Biaxial strain in the (100) plane as a control parameter for the band gap of ZrHfGe2O8 (I-4)

The biaxial strain in the (100) plane at which the band gap of ZrHfGe2O8 (I-4) equals 4.716 eV within 0.010 eV is sought. Calculations are carried out with r2SCAN in the unnamed code. Prior to these calculations, all structures were relaxed with PBEsol. Runs are possible at the following settings only: 0, +0.75, +1.5 and +2.25 %.

At +0.75 %, a value of 4.633 eV is obtained in the first run.
With the value too low and the direction unknown, the next run is placed at +1.5 %, where 4.549 eV is found.
A linear estimate places the target at about +0.01 %. Since 0 % is the nearest setting available, the next run is made there, with a result of 4.721 eV.
The target is thereby met within the tolerance, so no further runs are made.